## Protocol: the biaxial strain in the (010) plane needed for a target mean nearest-neighbour distance of Ta2WMoSe8 (Pmm2)

I want to find the biaxial strain in the (010) plane at which Ta2WMoSe8 (Pmm2) has a mean nearest-neighbour distance of 2.5605 Å, within 0.0010 Å. For this, I run PBE+D3(BJ) calculations in VASP 6.6.1. My calculations are restricted to the settings 0, +1.2, +2.4 and +3.6 %, so I cannot evaluate any value in between.

I start at 0 %. The result is 2.5536 Å. The result so far is too low. Since stretching a crystal usually moves its atoms apart, I move to +2.4 %, which gives 2.5669 Å. From a straight line through the last two results, I expect the target near +1.2 %. At +1.2 %, the nearest setting I can use, the result is 2.5600 Å. The target of 2.5605 Å is reached at +1.2 %, with 2.5600 Å. This concludes the search after three runs.